### Locating the biaxial strain in the (110) plane at which RbTiCuN2 (P-4m2) reaches a set volume per atom

The aim is to find the biaxial strain in the (110) plane at which RbTiCuN2 (P-4m2) has a volume per atom of 16.40 Å³, to within 0.04 Å³. Calculations use PET-OMat-S+D3(BJ) in UPET. The setting can take the values -1.6, -0.8, 0, +0.8 and +1.6 %, and runs at intermediate settings are not possible.

We start at +1.6 % and obtain 16.83 Å³. The value so far is too high. Since stretching a crystal usually gives it more volume, the next run moves to 0 %. It gives 16.38 Å³. That meets the target of 16.40 Å³ within the tolerance. The search ends after two runs.